## Solution: choosing the shear strain between [0001] and [1-100] that gives LiNbO3 (R3c) its wanted mean nearest-neighbour distance

Question: which shear strain between [0001] and [1-100] gives LiNbO3 (R3c) a mean nearest-neighbour distance of 1.9155 Å, within 0.0008 Å? It is answered by runs with PBEsol in SIESTA 5.4.2. Runs can be done only at 0, +1.2, +2.4 and +3.6 %.

Run one is made at 0 % and gives 1.9263 Å. Result of the first run: too high, at an extreme setting. That leaves the settings on one side only. Next: +2.4 %, which gives 1.9178 Å. Next comes +3.6 %, the available setting nearest to +3.0 %, where a straight line through the last two runs reaches the target. It gives 1.9140 Å. Between the neighbouring settings +2.4 % and +3.6 % the result passes the target of 1.9155 Å, yet both miss the tolerance. So the search ends without a match. +3.6 % comes closest with 1.9140 Å, and a straight line between the two points gives about +3.1 % for the target.